### Searching crystals of space group Pmc2_1 for a wanted mean nearest-neighbour distance

We looked for a crystal among 13 crystals of space group Pmc2_1 whose mean nearest-neighbour distance is 2.5046 Å, with a tolerance of 0.0200 Å. Each candidate was calculated in turn with MACE-MPA-0 in MACE.

Here is the mean atomic mass of each candidate, which is known before the search starts.

| candidate | mean atomic mass (u) |
|---|---|
| PtRuSiGe | 99 |
| Pt2SiGe | 123 |
| GaNi2As | 66 |
| Ni2SiGe | 55 |
| NaBS2 | 24 |
| Al2PN | 25 |
| ZnAlNO | 31 |
| ZrTiSi2 | 49 |
| CoCuSi2 | 45 |
| ScTaGa2Ag2 | 97 |
| Zn2AgBiO4 | 64 |
| Pd2SiGe | 78 |
| NiPdSiGe | 66 |

Previous results for crystals of space group Pmc2_1 suggest that the mean atomic mass and the mean nearest-neighbour distance tend to rise together: a higher mean atomic mass mostly means a larger mean nearest-neighbour distance. We let this guide our choice.

1. We started with NaBS2, which gives 2.0499 Å.
2. This is lower than we want, so we went to Pd2SiGe, whose mean atomic mass of 78 u is higher. We get 2.4825 Å.
3. This is too low, so next we tried a crystal with a higher mean atomic mass: ScTaGa2Ag2, whose mean atomic mass is 97 u. It gives 2.6311 Å.

In the end the search came up empty. To hit 2.5046 Å, we would need a crystal whose mean atomic mass is between 78 u and 97 u, going by the trend in our results and the rule we followed. There is no untried candidate in that range, so we stopped after three runs. The closest value we saw was 2.4825 Å, for Pd2SiGe.